### How the biaxial strain in the (001) plane controls the maximum zone-centre phonon frequency without LO shift of SiO2 (rutile)

Our question concerns SiO2 (rutile): what biaxial strain in the (001) plane brings its maximum zone-centre phonon frequency without LO shift to 943.5 cm⁻¹, give or take 4.0 cm⁻¹? To find out, we run MACE-MPA-0 calculations in MACE. For this task, the runs have been set up at -2, -1, 0, +1 and +2 % and at no other settings.

We begin with a run at 0 %, which gives 923.6 cm⁻¹.
The result falls short of the target. To find out which way to move, we need a second run, at +2 %, and this one gives 890.2 cm⁻¹.
A linear estimate from the last two runs puts the target at roughly -1.2 %. The nearest setting available is -1 %, which gives 942.4 cm⁻¹.
This lies within the tolerance of the target, so the search ends here.